We want a crystal with a substitution energy of 4.8 eV, give or take 0.1 eV, from a set of 9 lead-doped crystals that contain molybdenum. Each candidate gets its own r2SCAN calculation in the unnamed plane-wave code.

Earlier calculations give the change in volume per atom for each candidate:

| candidate | crystal structure | defect | change in volume (%) |
|---|---|---|---|
| Ba3MoO6 | C2/m | Pb-doped, cell of 40 atoms | -1.13 |
| PtIrMo6 | Pm-3 | Pb-doped, cell of 32 atoms | 1.34 |
| Al5Mo | R-3c | Pb-doped, cell of 36 atoms | 2.22 |
| Mo3Sn | Pm-3n | Pb-doped, cell of 32 atoms | 0.43 |
| TiAl6Mo | C2/m | Pb-doped, cell of 48 atoms | 2.91 |
| MoP | WC type | Pb-doped, cell of 36 atoms | 3.46 |
| Pt2WMo | Pmm2 | Pb-doped, cell of 32 atoms | 1.55 |
| NbWMo | P3m1 | Pb-doped, cell of 27 atoms | 1.12 |
| ZrHf3Mo2N6 | R3 | Pb-doped, cell of 48 atoms | 1.67 |

Earlier results for lead-doped crystals that contain molybdenum show that those with a larger change in volume per atom mostly have a higher substitution energy. We use this to choose the next candidate.

Candidate one is Pb-doped Al5Mo, which gives 2.6 eV.

Since the result is too low, we turn to Pb-doped MoP, which has a larger change in volume per atom (3.46 %). It gives 6.1 eV.

Drawing a straight line through the last two results, the target should lie near a change in volume per atom of 3.00 %. The closest remaining candidate is Pb-doped TiAl6Mo (2.91 %), which gave 4.8 eV.

That fits the target of 4.8 eV. The crystal is found after three runs.